Using GFN1-xTB in tblite 0.8.0, we search for the pressure at which GaAs (zinc blende) has a density of 5.55 g/cm³, to within 0.03 g/cm³. Calculations are available only at 0, 2, 4 and 8 GPa.

A first run at 0 GPa returns 4.99 g/cm³. It is known that pressure raises the density. As the result was too low, the search moved to 4 GPa and obtained 5.31 g/cm³.

The linear estimate from the last two runs places the target near 7.0 GPa. We run at 8 GPa, the closest available setting, and obtain 5.56 g/cm³. This result lies within the tolerance, which ends the search after three runs.

For reference, the table gives all runs in the sequence in which they were performed.

```
pressure (GPa)	density (g/cm³)
0	4.99
4	5.31
8	5.56
```